At which biaxial strain in the (010) plane does the strain normal to the plane of Hf2GeSnO8 (Cmmm) reach 0.38 %, within 0.04 %? Calculations with PBEsol in VASP 6.6.1 are used to answer this. Calculations are available at -1.5, -0.75, +0.75 and +1.5 % and at no other settings.

Starting at +1.5 % gives a value of −0.37 %. It is known that a crystal that is stretched in a plane usually gets thinner across it. Given a value that is too low, the search turns to +0.75 %, where the result is −0.19 %. A linear estimate from the last two results puts the target near −1.63 %. The closest setting that can be used is −1.5 %, where the result is 0.40 %. Since this falls within the tolerance, the search is complete.